This search looks for the biaxial strain in its plane at which the band gap of Bi3Sb3Te6SeS2 (single layer) equals 0.93 eV, to within 0.01 eV. All runs are done with PBE+D3(BJ) in CP2K. Runs can only be done at -1.6, -0.8, 0, +0.8 and +1.6 %.

The first run, at 0 %, gives 0.88 eV. This is below the target, and one run cannot tell which way to move. A second run at +1.6 % gives 0.78 eV. A linear estimate from the last two runs points to about -0.80 %. The closest setting on offer is -0.8 %. It gives 0.94 eV. That lies within the tolerance around the target of 0.93 eV. The search stops here.

Below is a summary of all the runs, kept in the order in which they were done.

| strain (%) | band gap (eV) |
|---|---|
| 0 | 0.88 |
| 1.6 | 0.78 |
| -0.8 | 0.94 |